Goal: find, among 8 crystals that contain aluminium, a crystal whose minimum direct gap is within 0.100 eV of 0.426 eV. The minimum direct gap of each candidate is calculated separately with LDA in CP2K. Crystal structures were taken from earlier r2SCAN relaxations. Already available is the mean atomic mass of every candidate, as shown below.

<table>
<tr><th>candidate</th><th>structure</th><th>mean atomic mass (u)</th></tr>
<tr><td>LaYAl2O6</td><td>P4/mmm</td><td>37.8</td></tr>
<tr><td>YScAl2O6</td><td>P-3m1</td><td>28.4</td></tr>
<tr><td>Al2Ga2GeO8</td><td>C2/m</td><td>30.3</td></tr>
<tr><td>Al2O3</td><td>R3m</td><td>20.4</td></tr>
<tr><td>ScAlCd4O7</td><td>P6_3/mmc</td><td>48.7</td></tr>
<tr><td>ScAl2InN4</td><td>P4/mmm</td><td>33.7</td></tr>
<tr><td>Y3Al3Ga2N8</td><td>Pm</td><td>37.4</td></tr>
<tr><td>Sc5Al3N8</td><td>R-3m</td><td>26.1</td></tr>
</table>

For crystals that contain aluminium, earlier results indicate that the minimum direct gap is mostly smaller where the mean atomic mass is higher. The choice of candidates follows this trend. Candidate 1, Y3Al3Ga2N8, yields 1.877 eV. Too high. Next is ScAlCd4O7, whose mean atomic mass is higher at 48.7 u. Result: 0.461 eV. This value matches the target of 0.426 eV within the tolerance, so the search ends with this crystal.